Finding a crystal with a required maximum zone-centre phonon frequency without LO shift among crystals that contain tungsten

In this example we ask which of 12 crystals that contain tungsten has a maximum zone-centre phonon frequency without LO shift of 665.0 cm⁻¹, within 20.0 cm⁻¹. The maximum zone-centre phonon frequency without LO shift is calculated for one candidate at a time, using PET-OMat-S in UPET 0.3.1.

The table below gives the mean atomic mass of each candidate, which is known in advance.

| candidate | mean atomic mass (u) |
|---|---|
| YbHfWO6 (P4mm) | 70 |
| TaWSiC (Pmm2) | 101 |
| Co7W (Fm-3m) | 75 |
| TaNbWC3 (I4mm) | 82 |
| Li2TiWO6 (R3) | 34 |
| Ti3Al2W3C4 (P-3m1) | 66 |
| HfNb2WSi4 (Pm) | 83 |
| WMo2C3 (P-6m2) | 69 |
| VWC2 (P3m1) | 65 |
| W4Mo3 (C2/m) | 146 |
| WSiN2 (P3m1) | 60 |
| MnWSeS (P3m1) | 87 |

To choose among the candidates, we can draw on earlier results for crystals that contain tungsten. In these, crystals with a higher mean atomic mass mostly have a lower maximum zone-centre phonon frequency without LO shift. Our starting candidate is HfNb2WSi4, whose maximum zone-centre phonon frequency without LO shift is found to be 425.0 cm⁻¹. Since the value is too low, the next candidate should have a lower mean atomic mass. We take VWC2 (65 u) and find 648.3 cm⁻¹. Since the value lies within the tolerance, this is the crystal we set out to find. In total the search required two runs.